Question: for which share of Pd replaced by Ni is the lattice parameter b of CuPd2Sn (Pmmm) equal to 7.68 Å, within 0.04 Å? I settle it with calculations at the MACE-MPA-0 level in MACE. Runs are only possible at 0, 25, 62.5, 87.5 and 100 %.

The first run, at 100 %, gives 7.46 Å. I began with the setting at the end of the range. The value there is too low, so the remaining candidates all lie on one side, and I continue with 87.5 %, which gives 7.56 Å. A linear estimate from the last two runs puts the target at about 72 %. I use the nearest setting, 62.5 %, and obtain 7.76 Å. The results for 62.5 % and 87.5 % lie on either side of the target of 7.68 Å, and there is no setting between them. Neither is within the tolerance. The closer one is 62.5 %, with 7.76 Å. By linear interpolation the target corresponds to about 72 %.